Volume per atom of LaAlO3 (cubic perovskite) as a function of biaxial strain in the (001) plane

This entry determines the biaxial strain in the (001) plane at which LaAlO3 (cubic perovskite) attains a volume per atom of 11.215 Å³, within a tolerance of 0.020 Å³. The calculations use PBE and were run in Quantum ESPRESSO. The available settings are restricted to -1, 0, +1 and +2 %, and no intermediate values can be computed.

Starting at 0 %, one obtains 11.081 Å³. The value obtained so far is too low. Since stretching a crystal usually gives it more volume, the next run is made at +1 %, which gives 11.221 Å³. At +1 % the result, 11.221 Å³, is within the required tolerance. The search is complete after two runs. Exactly 11.215 Å³ would, on interpolation between the runs, correspond to a setting of about +0.96 %.